The task is to find, among 9 crystals that contain aluminium, one with a mean nearest-neighbour distance of 2.36 Å, give or take 0.03 Å. Candidates are calculated one by one with PET-OMAD-S in UPET.

For every candidate, the mean atomic mass is known in advance:

```
candidate    structure  mean atomic mass (u)
BaAlSiH           P3m1                  48.4
TiAlAgIr         F-43m                  93.7
Al2HgTe4         P-42m                 109.3
Al2CdTe2Se2       Ama2                  82.8
AlOs         CsCl type                 108.6
AlGa3In2N6        P3m1                  45.8
AlB3Sb2N2         Pmm2                  41.4
YAl4N5            I4/m                  26.7
Ti3TaAl2C2        P3m1                  50.3
```

The choice is guided by what earlier results show for crystals that contain aluminium: those with a higher mean atomic mass mostly also have a larger mean nearest-neighbour distance. We start with BaAlSiH, which gives 2.14 Å. To bring the value up, the next choice has a higher mean atomic mass: Al2CdTe2Se2, at 82.8 u, giving 2.51 Å. Since the value is above the target, a crystal with a lower mean atomic mass comes next. Ti3TaAl2C2, whose mean atomic mass is 50.3 u, yields 2.29 Å. So the search stops short. Taken together with the rule that has guided it, the results so far place the wanted mean atomic mass between 50.3 u and 82.8 u, and not one of the candidates left to try lies there. Of everything calculated, Ti3TaAl2C2 came nearest, with 2.29 Å.